The task is to find the pressure for which the density of ZnPbSe2 (P-6m2) equals 6.068 g/cm³, allowing 0.020 g/cm³. Runs are done with rev-vdW-DF2 in VASP. The available settings are 0, 0.5, 1, 1.5 and 2 GPa. No runs are possible between or beyond them.

Starting at 0 GPa gives 5.743 g/cm³. 1 GPa next, because the value is too low and pressure raises the density. Result: 6.002 g/cm³. Still short of the target after the last step, so further in the same direction, to 1.5 GPa. Result: 6.115 g/cm³. Result: no setting found. 1 GPa and 1.5 GPa bracket the target of 6.068 g/cm³ but both miss it by more than the tolerance, and no setting lies between them. Best is 1.5 GPa (6.115 g/cm³). Linear estimate for the target: about 1.29 GPa.

Each of the runs above appears in the following table, in chronological order.

| pressure (GPa) | density (g/cm³) |
|---|---|
| 0 | 5.743 |
| 1 | 6.002 |
| 1.5 | 6.115 |